Matching a set density within a group of crystals that contain platinum

Among 11 crystals that contain platinum, one with a density of 17.75 g/cm³ (tolerance 0.20 g/cm³) is sought. Each candidate is calculated in turn with PBEsol in SIESTA. Candidates with their known mean atomic mass:

<table>
<tr><th>candidate</th><th>mean atomic mass (u)</th></tr>
<tr><td>K2PtBr6 (Fm-3m)</td><td>83.6</td></tr>
<tr><td>FeCoPdPt (Pmmm)</td><td>104.1</td></tr>
<tr><td>MgPtSb (half-Heusler)</td><td>113.7</td></tr>
<tr><td>TiPt3 (Cu3Au type)</td><td>158.3</td></tr>
<tr><td>TiNi2PtSi4 (Pm)</td><td>59.1</td></tr>
<tr><td>Ni3PtSi4 (Cmmm)</td><td>60.4</td></tr>
<tr><td>Pt2SiGe (Pmc2_1)</td><td>122.7</td></tr>
<tr><td>Nb3Pt (Pm-3n)</td><td>118.4</td></tr>
<tr><td>Hf2NiPt5Si8 (Pm)</td><td>101.0</td></tr>
<tr><td>Co2NiPt (I4/mmm)</td><td>92.9</td></tr>
<tr><td>Al2PtRh (P4/mmm)</td><td>88.0</td></tr>
</table>

Among crystals that contain platinum, a higher mean atomic mass has mostly gone with a higher density in earlier results, and the choice follows this. The first candidate is TiNi2PtSi4, with a density of 7.03 g/cm³. Too low, hence TiPt3, with mean atomic mass 158.3 u, which is higher. It gives 17.79 g/cm³. This crystal is therefore the answer, found after two runs.